Share of As replaced by N as a handle on the Debye temperature of BAs (zinc blende)

Here's the question: at which share of As replaced by N does the Debye temperature of BAs (zinc blende) reach 1260.60 K, to within 60.00 K? We answer it with PBEsol calculations in VASP 6.6.1. The runs available to us cover 0, 25, 50, 75 and 100 %, and nothing in between.

At 100 %, the first calculation comes out at 1902.28 K.

Look at where we started: an end of the range, and the value was already too high. Only one direction is left, so we go to 75 %, which gives 1226.83 K. That is within the tolerance, so we stop.